The task is to find the pressure at which BaNbAl2O6 (I-42m) has a lattice parameter c of 7.648 Å, to within 0.002 Å, using calculations with r2SCAN in VASP. For this task, the runs have been set up at 0, 2, 4 and 6 GPa and at no other settings.

As a starting point we take 0 GPa, and the result is 7.680 Å. Since the value is too high and pressure usually shortens the lattice parameters, there is no need to test settings on the other side. The next run, at 4 GPa, produces 7.660 Å. A linear estimate from the last two runs puts the target at roughly 6.4 GPa. The nearest setting available is 6 GPa, which gives 7.649 Å. The result is within the accepted tolerance, so we can stop.

Taken together, the calculations above make up the following list of runs, given in chronological order.

```
pressure (GPa)  c (Å)
0               7.680
4               7.660
6               7.649
```